The question was at which biaxial strain in the (010) plane the in-plane stress of Mn5FeSn2 (Amm2) reaches -3.59 GPa, to within 0.70 GPa. I've tried to answer it with PBE calculations in the unnamed code. I should mention that I'm limited to -2.4, -1.2, +1.2 and +2.4 %, and runs at any other setting aren't possible.

At +1.2 %, the starting point, the result was 3.26 GPa.

So far the value had come out too high. As more stretching needs more tensile stress, the sensible next step was -1.2 %, and that run gave -3.42 GPa.

That falls within the tolerance, so no further runs were needed.